Which of 13 crystals that contain nitrogen has a band gap of 4.1 eV, within 0.2 eV? I calculate the band gap with HSE03 in the unnamed code, one candidate at a time. I took the structures from an earlier relaxation with PBEsol. For every candidate, the mean atomic mass is known in advance and given below.

| candidate | mean atomic mass (u) |
|---|---|
| InBi3N4 (I4/mmm) | 100 |
| Al4GaIn7N12 (P3m1) | 48 |
| Cr3AgN (P-4m2) | 56 |
| CrWN2 (Cm) | 66 |
| NbCrWN3 (R32) | 62 |
| ScGa2N3 (Cmc2_1) | 38 |
| MgGeN2 (R-3m) | 31 |
| Y2ScInN4 (R3m) | 49 |
| CrMoN2 (Cm) | 44 |
| Sc3AlBN5 (Cm) | 24 |
| YAl2InN4 (I-4m2) | 39 |
| Y2ScAlN4 (R3m) | 38 |
| ScAl3N4 (P3m1) | 23 |

In earlier results for crystals that contain nitrogen, the band gap mostly went down when the mean atomic mass went up. This guides the search.

The first candidate is InBi3N4, with a band gap of 0.0 eV. The result is below the target. Next is Al4GaIn7N12, with a lower mean atomic mass of 48 u, which gives 1.4 eV. Too low, so I move to a lower mean atomic mass and pick ScAl3N4 (23 u). The result is 4.1 eV. The result lies within the tolerance, so this crystal is the one sought.